Question: at which biaxial strain in the (111) plane does the density of Li2Se (antifluorite) reach 3.069 g/cm³, within 0.010 g/cm³? Calculations with PBE+D3(BJ) in Quantum ESPRESSO 7.5 are used to answer it. The settings at which a run can be performed are -2, -1, 0, +1 and +2 %, and no intermediate values are available.

The search starts at -2 %, which gives 3.167 g/cm³.

0 % is chosen next because the value so far is too high and stretching a crystal usually lowers its density. It gives 3.069 g/cm³. With this result inside the tolerance of the target, the search is complete.